# Finding the strain along [0001] under uniaxial stress that gives ScAl2BiO6 (R3) the wanted density

We look for the strain along [0001] under uniaxial stress that gives ScAl2BiO6 (R3) a density of 6.136 g/cm³, within 0.007 g/cm³. Each run is a MACE-MPA-0 calculation in MACE 0.3.16. Pick the setting from this list: -1.6, -0.8, 0, +0.8 and +1.6 %. Other values cannot be run.

The search starts at 0 %, with a result of 6.207 g/cm³. The value so far is too high. Since stretching a crystal usually lowers its density, we move to +0.8 %. It gives 6.172 g/cm³. A straight line through the last two points crosses the target near +1.62 %. The closest setting we can run is +1.6 %. It gives 6.137 g/cm³. This lies within the tolerance. The search took three runs.